Which thickness of a film with (001) faces gives AgCl (rock salt) an electron affinity of 4.426 eV, within 0.005 eV? Calculations with PBE in Quantum ESPRESSO 7.5 will tell us. Our options for the calculation are 8.4, 11.2, 14 and 16.8 Å. Any answer has to be one of these.

We start at 11.2 Å and get 4.498 eV.

Since the value is above the target and one run doesn't show the direction, we add a second run at 8.4 Å, which gives 4.428 eV.

So we are within the tolerance of the target and can stop here.